The Young's modulus of crystals that contain indium and the choice of one crystal to match a target

Out of 13 crystals that contain indium, the aim was to find one with a Young's modulus of 80.14 GPa, allowing 8.00 GPa. Candidates were calculated one after another with PBE in the unnamed code.

The volume per atom of each candidate was already known from earlier calculations and is listed below.

```
candidate,structure,volume per atom (Å³)
InCu7O4,C2/m,14.7
InPO4,Cmmm,10.3
AlInPt5,P4/mmm,16.7
In2Ni3Bi2,C2/m,20.2
Al3GaIn2N6,P1,12.4
GaIn3As2P2,Fmm2,26.4
In6SbAs5,Pm,30.7
AlInAs2,P-4m2,26.3
InBSb2,R3m,26.8
ScZn4InO7,P6_3/mmc,12.8
ScInTeS2,Imm2,33.7
In4SbAs3,P3m1,31.3
AlInP2,Cm,23.4
```

Earlier data on crystals that contain indium showed a larger volume per atom mostly paired with a lower Young's modulus. The next candidate was chosen with this in mind. We began with AlInP2 and obtained 97.53 GPa. Being too high, the result led to the choice of GaIn3As2P2, a crystal with a larger volume per atom of 26.4 Å³, which yielded 78.51 GPa. The result was within the tolerance of the target, which identified this crystal as the one sought.